The aim is to find the biaxial strain in the (0001) plane that brings the band gap of W3MoTe4Se4 (P3m1) to 0.354 eV, within 0.030 eV. This is done by a sequence of calculations with PBE in CP2K 2026.2. The geometries had been obtained in advance by relaxation with rev-vdW-DF2. The settings open to calculation are restricted to -3, -2, -1 and 0 %.

At -3 %, the first run yields 0.532 eV. A value that is too high was obtained in the first run, which used the end point of the range of settings. The remaining settings all lie on one side of it, and -2 % is taken next. It gives 0.371 eV. Since this falls within the tolerance, the search is complete, two runs having been made.